**The density of crystals of space group I-43d: finding a match to a target**

Which of 9 crystals of space group I-43d has a density of 5.89 g/cm³, within 0.40 g/cm³? The density is calculated with PBE in the unnamed plane-wave code, one candidate at a time.

For all candidates the mean atomic mass is known beforehand:

```
candidate,mean atomic mass (u)
Ge3P4,49
Ta4H3,104
Ga,70
Si3N4,20
Na,23
Mo3Si4,57
Sc4As3,58
Ta4Ge3,135
BeTe,68
```

Earlier results for crystals of space group I-43d show that those with a higher mean atomic mass mostly have a higher density. This guides the choice. The first candidate is Sc4As3, with a density of 4.91 g/cm³. The value is too low, so BeTe is tried next for its higher mean atomic mass of 68 u. It gives 5.07 g/cm³. Too low. Moving to a higher mean atomic mass, the next candidate is Ga (70 u), which yields 6.11 g/cm³. This is the crystal that was looked for, and the search ends.